Selecting from crystals of four elements by Young's modulus

The question is this. Which of 14 crystals of four elements has a Young's modulus of 346.2 GPa, within 9.0 GPa? The Young's modulus is calculated for one candidate at a time, with MACE-MPA-0 in MACE 0.3.16. The volume per atom of each candidate is known from earlier calculations. The values are listed below.

\begin{tabular}{lrr}
\hline
candidate & structure & volume per atom (Å³) \\
\hline
AlGaB2N4 & P-42m & 8.3 \\
PbSbPO6 & P312 & 13.4 \\
Ru2Os2GeSn3 & P1 & 16.7 \\
ZrTaSiGe & Pmmm & 17.5 \\
CsBa2AsCl2 & P-6m2 & 39.3 \\
ScAlIn2N4 & P2/m & 11.5 \\
TiWSi2Ge2 & C2 & 14.6 \\
AlGa7P6N2 & R3m & 18.3 \\
Mn2GaCo4Si & R-3m & 11.4 \\
Ca2Mg2CdO5 & Immm & 12.2 \\
AlGa3InAs5 & C2 & 24.8 \\
CdCoNiGe & P4mm & 13.8 \\
TiSi2CO8 & C2 & 12.8 \\
Si2GeSnC & Cm & 18.4 \\
\hline
\end{tabular}

Earlier results for crystals of four elements show a pattern. Those with a larger volume per atom mostly have a lower Young's modulus. This guides the choice of candidates.

The starting candidate is ScAlIn2N4. The value obtained is 269.2 GPa.

This is too low. The next candidate should have a smaller volume per atom. We take AlGaB2N4, with a volume per atom of 8.3 Å³. It gives 343.3 GPa.

This crystal meets the requirement, and the search ends.